It is asked at which biaxial strain in the (001) plane the effective electron mass of Ba3Ti2O7 (Fmm2) reaches 0.87 mₑ, within 0.01 mₑ. The question is answered by calculations with r2SCAN+rVV10 in VASP 6.6.1. Relaxation of the crystal structures had been carried out with PBEsol before the present calculations were made. The settings open to calculation are restricted to -1, 0, +1 and +2 %.

At +2 %, the first run yields 1.04 mₑ. The first run was made at the outermost setting available, and the value it gave lies above the target. Only settings on one side therefore remain, and the next run is made at +1 %, which gives 0.96 mₑ. If the last two runs are joined by a straight line, the target is reached at about -0.1 %. The nearest setting that can be used is 0 %, where the value is 0.89 mₑ. The target has been approached but not reached, and the next run is accordingly made further on, at -1 %. The result is 0.87 mₑ. The tolerance is thereby met, and no further runs are needed.